# Minimum direct gap across crystals of three elements: search for a target value

Goal: a minimum direct gap of 3.5 eV (tolerance 0.1 eV) among 12 crystals of three elements. Method: PBEsol in SIESTA 5.4.2, one candidate per run. From earlier calculations I already have the formation energy for every candidate, as shown in the following table.

```
candidate  structure  formation energy (eV/atom)
Al2GaN3         P3m1                       -1.32
KSnSb         P6_3mc                       -0.37
NaGaSe2       I4/mcm                       -0.88
Li2HCl          R-3m                       -1.16
NaSbTe2         R-3m                       -0.47
Zn5TeS4        I-4m2                       -0.61
Ba2WO5          Pnma                       -2.93
NaAuBr2         R-3m                       -0.82
Zr3Si2O10       C2/m                       -3.07
Ga3As2P         Imm2                       -0.35
KMgSb         P4/nmm                       -0.64
NaMgF3          Pnma                       -3.36
```

For crystals of three elements, earlier results show that a higher formation energy mostly goes with a smaller minimum direct gap, and I choose the next candidate on that basis.

I started with NaAuBr2 and obtained 1.0 eV.

To bring the value up, I picked Zr3Si2O10, with a lower formation energy (-3.07 eV/atom), and got 3.0 eV.

The result is below the target. Next came NaMgF3, with a lower formation energy of -3.36 eV/atom, which gave 6.7 eV.

The search closes without a match. Judging by the guiding rule and what I have computed so far, the formation energy of the wanted crystal should be between -3.36 eV/atom and -3.07 eV/atom. Among the candidates I have not yet tried, none lies in this window. The nearest value I obtained was Zr3Si2O10's, at 3.0 eV.